Determination of the volume per atom that yields a prescribed pressure in Mo (fcc)

The volume per atom at which the pressure of Mo (fcc) reaches −21 GPa, within 2 GPa, is sought here by calculations with revPBE in VASP. The settings considered here are restricted to 14.905, 16.849, 17.497 and 18.145 Å³.

At 17.497 Å³, a value of −15 GPa is obtained.

It is known that a smaller volume means a higher pressure. With the current value too high, the calculation was therefore repeated at 18.145 Å³, which yielded −20 GPa.

The target is thus reached within the tolerance, and the search was completed after two runs.